At which thickness of a film with (11-20) faces does the band gap of HgCdTe2 (P3m1) hit 1.59 eV, within 0.05 eV? We find out by running HSE06 calculations in VASP 6.6.1. We did not relax the structures in this step. That had already been done with r2SCAN. We can run the calculations at 4.6, 6.9, 9.2 and 11.5 Å and at no other settings.

The first run, at 9.2 Å, gives 1.82 eV. Since the result is too high and a single run gives no direction, we add a run at 4.6 Å, which gives 2.60 eV. The last step went the wrong way, so the next run is on the other side, at 11.5 Å. It gives 1.58 eV. That is inside the tolerance, so the search stops here after three runs.